### Which of the crystals that contain aluminium reaches the wanted effective electron mass?

Among 12 crystals that contain aluminium, we look for an effective electron mass of 0.119 mₑ within 0.010 mₑ, running PBE calculations in VASP for one candidate at a time.

For each candidate, the band gap is already known from earlier calculations:

\begin{tabular}{lrr}
\hline
candidate & structure & band gap (eV) \\
\hline
Al5Bi2Sb3 & R3m & 0.33 \\
Al3GaInAs5 & R3m & 0.33 \\
Lu2YAl3O9 & Cmmm & 3.02 \\
YSc2AlIn2N6 & Cm & 1.67 \\
Al6SbAs2P3 & Pm & 0.71 \\
GaAl3N4 & Cm & 3.35 \\
Al3InAs4 & R3m & 0.77 \\
Na2Al3AgO6 & C2/m & 2.03 \\
AlGa2SbP2 & I-4m2 & 0.44 \\
AlIn5P6 & Pm & 0.77 \\
Al2Ga3In3P8 & C2 & 1.35 \\
Al5GaSb6 & P3m1 & 0.57 \\
\hline
\end{tabular}

The search relies on earlier results for crystals that contain aluminium, in which a larger band gap mostly comes with a larger effective electron mass.

Our first calculation, for AlGa2SbP2, yields an effective electron mass of 0.082 mₑ.

Too low. We therefore turn to Al3InAs4, whose band gap is larger at 0.77 eV, and obtain 0.069 mₑ.

For Al3InAs4, the value moves the wrong way despite its band gap. So band gap is not the only factor, and the search continues. We are below the target and move to a larger band gap: Al2Ga3In3P8, at 1.35 eV, yields 0.116 mₑ.

The result identifies this crystal as the one sought, which completes the search.